Aim of this experiment: find the pressure that brings the lattice parameter a of Sn (diamond) to 6.451 Å (tolerance 0.010 Å). Method: PET-OMat-S, as implemented in UPET. No settings other than 0, 2, 4 and 6 GPa can be used for a run.

The starting point is 6 GPa, with a result of 6.379 Å. Known from physics: pressure usually shortens the lattice parameters. With the current value too low, the search moves to 2 GPa and obtains 6.543 Å. A straight line through the last two runs reaches the target at about 4.2 GPa. The nearest available setting is 4 GPa, which gives 6.454 Å. The result is within the tolerance, which completes the search. In total we made three runs.